## Pressure and the change in volume per atom of TaNbC2 (P-6)

Question: at which pressure does the change in volume per atom of TaNbC2 (P-6) reach -1.36 %, within 0.20 %? Answered by calculations with AM05 in SIESTA. Given: calculations can be carried out at 2.5, 5, 7.5 and 10 GPa and at no intermediate or further setting.

Run 1 (7.5 GPa): -2.71 %. Since the value is too low and one run cannot show the direction, the next run is at 2.5 GPa. It gives -0.95 %.

Bracket: 2.5 GPa to 7.5 GPa. Run inside it, at 5 GPa: -1.85 %. The available settings do not reach -1.36 % within the tolerance. The bracketing neighbours are 2.5 GPa and 5 GPa, and the closer of the two is 2.5 GPa, with -0.95 %. Joining the two results by a straight line, the target corresponds to about 3.6 GPa.